We want a volume per atom of 10.98 Å³ for MnFeCo (I4mm), within 0.01 Å³. The setting to change is the strain along [100] under uniaxial stress. All runs are PBEsol calculations in VASP. We can only run the calculation at -2, -1, 0, +1 and +2 %. No other settings are available.

Our first calculation is at 0 %. It yields 10.91 Å³.

So far the result is too low. Because stretching a crystal usually gives it more volume, the next setting is +1 %. It gives 10.95 Å³.

By a straight line through the last two runs, the target lies near +1.8 %. The nearest setting is +2 %. It yields 10.98 Å³.

The value matches 10.98 Å³ within the tolerance, and no further run is needed.